One candidate at a time, the elastic constant C13 of 10 crystals of space group P6_3mc is calculated with PET-OMat-S in UPET 0.3.1 until one comes to 22 GPa within 4 GPa. For each candidate, the mean nearest-neighbour distance from earlier calculations is as follows.

| candidate | mean nearest-neighbour distance (Å) |
|---|---|
| Cs3K3ZnSe4 | 3.03 |
| SiSnC2 | 1.97 |
| ZnHgS2 | 2.42 |
| TiCrAlC | 2.18 |
| HfFe4Mo | 2.51 |
| KMgAs | 2.89 |
| ZrTaAlC | 2.39 |
| SiGe | 2.42 |
| Hf2MoC3 | 2.07 |
| Ge3Pb | 2.57 |

Among crystals of space group P6_3mc, a larger mean nearest-neighbour distance has mostly gone with a lower elastic constant C13 in earlier results. The choice follows this.

Starting with Cs3K3ZnSe4, the calculated elastic constant C13 is 11 GPa. The last result is too low, so a crystal with a smaller mean nearest-neighbour distance comes next: KMgAs, at 2.89 Å. It gives 4 GPa. Against the rule of thumb, KMgAs lands further from the target. The mean nearest-neighbour distance alone does not decide the outcome, and the search goes on. As the value is below the target, Ge3Pb is chosen next for its smaller mean nearest-neighbour distance of 2.57 Å. It yields 24 GPa. The result is close enough to the target, and the search among crystals stops here.